Data on AlGa5As6 (Cm): volume per atom versus strain along [001] under uniaxial stress

Calculations with PBEsol in GPAW were used to determine at which strain along [001] under uniaxial stress the volume per atom of AlGa5As6 (Cm) comes to 22.925 Å³, within 0.010 Å³. Runs are available at -0.8, 0, +0.8 and +1.6 % and at no other settings, which means the setting in question can only be one of these.

The first run, at 0 %, gives 23.020 Å³.

It is known that stretching a crystal usually gives it more volume. With the current value too high, this pointed the search toward -0.8 %, and the run there gave 22.926 Å³.

That is close enough to 22.925 Å³ to fall within the tolerance, and no further runs were needed.